Which of 12 crystals that contain indium has a mean nearest-neighbour distance of 2.394 Å, within 0.020 Å? Candidates are calculated one at a time with PET-OMAD-S+D3(BJ) in UPET. Each candidate is listed with its known mean atomic mass:

| candidate | structure | mean atomic mass (u) |
|---|---|---|
| AlInO3 | R3m | 37.96 |
| GaInP2 | P3m1 | 61.62 |
| AlGaInSbAs2 | C2 | 80.52 |
| Al2Ga3InAs6 | P31m | 68.96 |
| GaIn3As4 | P3m1 | 89.23 |
| YScInN3 | Imm2 | 48.45 |
| Y2Sc2AlInN6 | P2/m | 41.13 |
| GaInSbP | P3m1 | 84.32 |
| ScGa2In3As6 | Cm | 81.53 |
| YAl2InN4 | R3m | 39.21 |
| Al2In2S5O | C2 | 45.99 |
| Ga3InO6 | R3 | 42.00 |

For crystals that contain indium, the mean nearest-neighbour distance is mostly larger where the mean atomic mass is higher, according to earlier results. The next candidate is chosen on this basis.

The search starts with Al2In2S5O, whose mean nearest-neighbour distance comes out as 2.232 Å.

The result lies below the target, so the search moves to a higher mean atomic mass. GaInP2, at 61.62 u, gives 2.401 Å.

With this crystal the target 2.394 Å is met, and the search ends after two runs.